The aim of this part of the work was to locate the pressure for which the change in volume per atom of PbSe (rock salt) equals −6.87 % within a tolerance of 0.40 %. The calculations were carried out with PBE in Quantum ESPRESSO. Since runs are possible only at 2, 4, 6 and 8 GPa, the answer is restricted to these values.

An initial calculation at 2 GPa yields −3.81 %. With the first run at the edge of the range giving too high a value, the search could continue in one direction only, and the run at 6 GPa then gave −9.69 %.

From a linear estimate through the previous two runs, the target should lie at about 4.1 GPa. The closest setting that can be used is 4 GPa, and it gives −6.98 %. This is close enough to the target of −6.87 % to fall within the tolerance, which ended the search.

A complete record of the runs discussed above is given in the table that follows, in the order of their execution.

```
pressure (GPa)  change in volume (%)
2                              −3.81
6                              −9.69
4                              −6.98
```